# Progress on finding the biaxial strain in the (100) plane that gives Ta3V2CrC6 (C2/m) the wanted maximum atomic spin moment

Our aim was to locate the biaxial strain in the (100) plane at which Ta3V2CrC6 (C2/m) has a maximum atomic spin moment of 1.59 μB, allowing a deviation of 0.02 μB, and we did this through a series of PBEsol calculations in VASP. The calculations could only be carried out at 0, +0.8, +1.6 and +2.4 %, so the answer has to be read from these settings.

We began at +0.8 % and obtained 1.47 μB. The result lay too low. To learn which way to move, we ran a second calculation at 0 %, giving 1.39 μB. The value moved away from the target, so we went back past the earlier setting to +1.6 % and obtained 1.54 μB. Drawing a straight line through the two most recent results puts the target near +2.13 %. We therefore chose +2.4 %, which is as close as the settings allow, and found 1.62 μB. With the neighbouring settings +1.6 % and +2.4 % bracketing the target of 1.59 μB but neither result within the tolerance, the search concluded without success. Of the two, +2.4 % came nearest, at 1.62 μB. Linear interpolation between them gives an estimate of about +2.10 %.